At which strain along [100] under uniaxial stress does the mean nearest-neighbour distance of HgCdTe2 (P-4m2) come to 2.8354 Å, within 0.0004 Å? This is determined here by calculations with PBEsol, carried out in SIESTA 5.4.2. Only the settings -2, -1, 0, +1 and +2 % were available for the runs.

At 0 %, the first calculation gives a value of 2.8342 Å. At this point the result is too low. It is known that stretching a crystal usually moves its atoms apart. This points the search toward +2 %, where the value is 2.8384 Å. A linear estimate from the last two results places the target near +0.6 %, so the next run is at +1 %, the closest available setting. It yields 2.8361 Å. Both neighbouring settings, 0 % and +1 %, miss the tolerance, although the target of 2.8354 Å lies between their results. The search therefore reports +1 % as the closest, with 2.8361 Å. Interpolating linearly between the two results gives an estimate of about +0.6 %.